## Selection of a crystal with a chosen ionisation energy from films with (11-20) faces that contain phosphorus

This search runs through 14 films with (11-20) faces that contain phosphorus to find an ionisation energy of 5.60 eV, allowing 0.03 eV. Calculations with PBEsol in VASP 6.6.1 are done for one crystal at a time.

Earlier calculations give the mean nearest-neighbour distance for every candidate. The values are as follows.

| candidate | crystal structure | film | mean nearest-neighbour distance (Å) |
|---|---|---|---|
| Al2Ga2InP5(11-20) | R3m | 5.9 Å | 2.357 |
| ScInPN(11-20) | R3m | 3.8 Å | 2.129 |
| AlGa2Sb2P(11-20) | P3m1 | 6.3 Å | 2.504 |
| In2SbP(11-20) | R3m | 6.6 Å | 2.609 |
| AlIn4AsP4(11-20) | R3m | 6.2 Å | 2.484 |
| In5SbAs3P(11-20) | R3m | 8.7 Å | 2.615 |
| Ga2In3As2P3(11-20) | R3m | 6.1 Å | 2.444 |
| AlGaIn3P5(11-20) | R3m | 4.0 Å | 2.374 |
| Ga5As3P2(11-20) | R3m | 3.9 Å | 2.344 |
| Mg5Si5As8P2(11-20) | – | 10 Å, P at the surface | 2.339 |
| Al4InP5(11-20) | R3m | 7.8 Å | 2.355 |
| Al3In2P5(11-20) | R3m | 8.0 Å | 2.390 |
| ZnAlPS(11-20) | R3m | 9.6 Å | 2.295 |
| In3SbAsP(11-20) | P3m1 | 6.5 Å | 2.618 |

Earlier results for films with (11-20) faces that contain phosphorus show that those with a larger mean nearest-neighbour distance mostly have a lower ionisation energy. This guides the choice.

Starting with Al4InP5(11-20), the result is 5.66 eV.

To bring the value down, a candidate with a larger mean nearest-neighbour distance is taken: AlGaIn3P5(11-20), at 2.374 Å. The result is 5.58 eV.

This crystal fulfils the condition. The search ends after two runs.